Here we search 17 crystals that contain niobium for a minimum direct gap of 1.6 eV, to within 0.2 eV. Each candidate is calculated in turn with HSE06, using VASP. The structures used here had been relaxed beforehand with a different method, r2SCAN.

The mean atomic mass of each candidate is already known and is listed below.

```
candidate      structure  mean atomic mass (u)
NbRhSi      half-Heusler                  74.6
Y2TaNbO8              P2                  48.3
NbGaPt      half-Heusler                 119.2
LuNbSiGeO8         I-4m2                  41.4
TaNbAg2O6            R-3                  58.6
TaNb2VO10           Amm2                  41.3
Sr2LaNbO6          Fm-3m                  50.3
NbCu3Se3S            R3m                  69.1
ScNbO4              P2/c                  33.6
NbTlPt      half-Heusler                 164.1
KBaHfNbO6          F-43m                  54.4
K2TaNbO6              Cm                  44.8
Sc2TaNbO8             P2                  41.0
NbInPt      half-Heusler                 134.3
LuNbPb2O6         P4/mmm                  77.8
NbRhPb      half-Heusler                 134.3
NbAlO4              P2/c                  30.6
```

Earlier results for crystals that contain niobium show that those with a higher mean atomic mass mostly have a smaller minimum direct gap, which helps guide the choice.

The search opens with NbTlPt, and the result is 1.1 eV. Since the value falls short, we turn to NbRhPb, with a lower mean atomic mass of 134.3 u. The result is 1.7 eV. This crystal fits the target, and the search ends here.